Search over uniaxial strain along y for the pressure of InN (wurtzite)

Which uniaxial strain along y brings the pressure of InN (wurtzite) to -3.9 GPa, within 0.4 GPa? PBEsol calculations in the unnamed code are made at several settings to find out. The available settings are limited to -0.44, +1.41, +2.87 and +5.93 %.

The first run, at +5.93 %, gives -7.0 GPa. It is known that stretching a crystal lowers the pressure in it. The value so far being too low, +1.41 % was chosen next and gave -1.9 GPa.

A linear estimate from the last two results puts the target near +3.2 %. The closest setting is +2.87 %, which gives -3.7 GPa. This is within the tolerance. The search ends after three runs.